Here the pressure is varied until the volume per atom of Na (bcc) lies within 0.3 Å³ of 29.8 Å³. Every run uses PBEsol and the program VASP. Runs are available at 2, 4, 6 and 8 GPa only, so the answer must be sought among these settings.

We begin at 8 GPa and obtain 23.1 Å³.

Our value is too low at this stage. Since pressure lowers the volume per atom, the next setting to try is 4 GPa, and it gives 26.7 Å³.

A straight line through the last two runs reaches the target at about 0.6 GPa. The nearest available setting is 2 GPa, which gives 29.8 Å³.

This is within the tolerance, so the search stops here.